**Target mean nearest-neighbour distance in crystals of space group R-3m: candidate search**

Among 15 crystals of space group R-3m, one with a mean nearest-neighbour distance of 2.184 Å ± 0.040 Å is sought. Each candidate is calculated in turn, using PBEsol in VASP. The table lists the mean atomic mass of each candidate, known beforehand.

\begin{tabular}{lr}
\hline
candidate & mean atomic mass (u) \\
\hline
TiTaAl3Co3 & 60.82 \\
Ti2Fe4PbC & 67.29 \\
K4CdBi2 & 98.11 \\
TaNb2B6 & 47.96 \\
NaLi3Nb4N8 & 32.97 \\
SrPb3 & 177.30 \\
NiRu & 79.88 \\
YTlTe2 & 137.12 \\
VSnN2 & 49.42 \\
SrHg2As2 & 127.73 \\
AgAu & 152.42 \\
Ta2SiC & 100.50 \\
GeSnTe2 & 111.63 \\
Mg2SeS & 39.91 \\
Pd5Ge2 & 96.77 \\
\hline
\end{tabular}

For crystals of space group R-3m, earlier results indicate that mean atomic masses and mean nearest-neighbour distances mostly rise together. Candidates are chosen accordingly.

SrPb3 is calculated first: 3.381 Å. A candidate with a lower mean atomic mass should bring the value down. The next one is TiTaAl3Co3, whose mean atomic mass is 60.82 u, and it gives 2.627 Å. Too high. Next is NaLi3Nb4N8, with the lower mean atomic mass of 32.97 u, giving 2.145 Å. This is the crystal that was sought. The search ends.